Finding a target band gap within crystals of space group C2/m

I look among 10 crystals of space group C2/m for one with a band gap of 4.26 eV within 0.20 eV, calculating each candidate in turn with HSE06 in the unnamed plane-wave code. I list below the volume per atom of each candidate, as known from earlier calculations.

```
candidate   volume per atom (Å³)
Ba2LaNbO6                  16.04
CaCu2Sn2                   21.50
CdPbS2                     23.46
FeRu5Sn6                   19.35
HfZn3AlGa2                 18.22
Y3Sc2InN6                  13.18
Mg2V2O7                    12.05
BaW2S6                     25.14
Mg2SiGeO6                   8.58
TiMoSi4                    13.59
```

For crystals of space group C2/m, a larger volume per atom has mostly gone with a smaller band gap in earlier results, and this guided my choice.

For FeRu5Sn6, the first candidate, I get 0.00 eV.

That is too low, so I take a crystal with a smaller volume per atom next: Mg2SiGeO6, with 8.58 Å³. It gives 5.72 eV.

The last two results, joined by a straight line, suggest a volume per atom of about 11.33 Å³. I take Mg2V2O7 (12.05 Å³) as the nearest candidate left and get 4.15 eV.

With this result, the search is complete. This is the crystal I was after.